### Finding the biaxial strain in the (001) plane that gives Mg3ZnO4 (Pm-3m) a chosen minimum direct gap

For Mg3ZnO4 (Pm-3m), the question is which biaxial strain in the (001) plane gives a minimum direct gap of 3.245 eV within 0.010 eV. It is answered with PBE calculations, run in VASP. Calculations can be run only at the settings -1, 0, +1 and +2 %, so the answer has to be taken from among these values.

The result of the first run, at 0 %, is 3.180 eV. The value is below the target, and a single run does not show which way to go. A second run at +1 % gives 3.064 eV. Following a straight line through the last two runs, the target lies near -0.6 %. The next run uses -1 %, the nearest setting, and gives 3.251 eV. This is within the tolerance of the target, so the search ends after three runs.